To find a band gap of 1.526 eV, within 0.060 eV, among 13 crystals that contain selenium, I ran r2SCAN+D3(BJ) calculations in VASP 6.6.1 for one candidate after another. These values refer to structures relaxed beforehand with PBE+D3(BJ).

The candidates and their known mean atomic masses are as follows.

| candidate | structure | mean atomic mass (u) |
|---|---|---|
| GaSe | R3m | 74.3 |
| Sn3Se4S2 | P-1 | 81.8 |
| Al4Se3S | P3m1 | 47.1 |
| GaIn3Se3S | P3m1 | 85.4 |
| AlGaIn4Se3S3 | Cm | 74.1 |
| Al4TeSe2S | P3m1 | 53.2 |
| GaTlTeSe | P3m1 | 120.2 |
| GaInSeS | P6_3mc | 73.9 |
| Al4Te3Se3 | P2/m | 72.8 |
| BiSb3Te4Se2 | Pm | 124.3 |
| Al4Te2SeS | P31m | 59.3 |
| GaSbTeSe2 | Cm | 95.4 |
| InSe | P-6m2 | 96.9 |

For crystals that contain selenium, previous results indicate that the mean atomic mass and the band gap tend to move in opposite directions: where the mean atomic mass is higher, the band gap is mostly smaller. This informs the order of candidates.

The first candidate is GaSbTeSe2, with a calculated band gap of 0.000 eV.

That is too low, so the next candidate should have a lower mean atomic mass: Al4Se3S, at 47.1 u. It gave 1.548 eV.

That matches the target of 1.526 eV, so this crystal is the one looked for.